At what biaxial strain in the (001) plane is the volume per atom of Mg3Zn2O5 (C2/m) equal to 9.34 Å³, within 0.02 Å³? We answer with PET-OMAD-S runs in UPET. We may compute the crystal at -1.6, -0.8, 0, +0.8 and +1.6 % and at no other setting.

A first run at 0 % yields 9.51 Å³. Because stretching a crystal usually gives it more volume, a result that is too high calls for −0.8 % next. It gives 9.42 Å³. A straight line through the last two runs reaches the target at about −1.51 %. The nearest available setting is −1.6 %, which gives 9.33 Å³. Close enough to 9.34 Å³, within the tolerance. Done.